In this exercise, we search 11 crystals that contain oxygen for one with a density of 6.36 g/cm³, to within 0.20 g/cm³. Each candidate is calculated separately with HSE06 in the unnamed plane-wave code.

Before starting, here is the mean atomic mass of every candidate:

```json
[
  {"candidate": "La2ScInO6", "structure": "C2/m", "mean atomic mass (u)": 53},
  {"candidate": "Cd2BiSbO6", "structure": "R3", "mean atomic mass (u)": 65},
  {"candidate": "HfO2", "structure": "P4_2/nmc", "mean atomic mass (u)": 70},
  {"candidate": "Y3NbO7", "structure": "Cmcm", "mean atomic mass (u)": 43},
  {"candidate": "LuWO4", "structure": "Cmmm", "mean atomic mass (u)": 70},
  {"candidate": "BaCaTi2O6", "structure": "Pmm2", "mean atomic mass (u)": 37},
  {"candidate": "BaSnO3", "structure": "cubic perovskite", "mean atomic mass (u)": 61},
  {"candidate": "ZrTiO4", "structure": "Pmmm", "mean atomic mass (u)": 34},
  {"candidate": "Li2O", "structure": "antifluorite", "mean atomic mass (u)": 10},
  {"candidate": "SrSnO3", "structure": "I4/mcm", "mean atomic mass (u)": 51},
  {"candidate": "PbTiO3", "structure": "P4mm", "mean atomic mass (u)": 61}
]
```

We pick candidates with one trend in mind. In earlier results for crystals that contain oxygen, a higher mean atomic mass mostly came with a higher density. The first candidate is HfO2, and its density comes out as 10.54 g/cm³. That is too high, so the next candidate should have a lower mean atomic mass: BaCaTi2O6, with 37 u. It gives 5.03 g/cm³. A straight line through the last two results puts the target at a mean atomic mass of about 45 u. Of the remaining candidates, Y3NbO7 (43 u) comes nearest, and it gives 5.48 g/cm³. Fitting a straight line through the last two results, the target lies near a mean atomic mass of 55 u. So we try La2ScInO6, with a mean atomic mass of 53 u, and obtain 6.49 g/cm³. This lies within the tolerance of the target, so we have found our crystal.